Calculations with PET-OMat-S+D3(BJ) in UPET 0.3.1 are used to find a suitable share of Cl replaced by Br for YTaCl8 (P2). The target is a volume per atom of 27.8 Å³. The tolerance is 0.2 Å³. Calculations are restricted to the settings 0, 25, 62.5, 87.5 and 100 %.

Run one uses 87.5 %. It yields 32.1 Å³. The target is lower than this result. A second point is needed to find the direction. At 62.5 %, the value is 31.2 Å³.

The direction was right, but the step was too small. A run at 0 %, further along, follows. The result is 27.9 Å³. The result matches the target of 27.8 Å³ within the tolerance. No further runs are needed.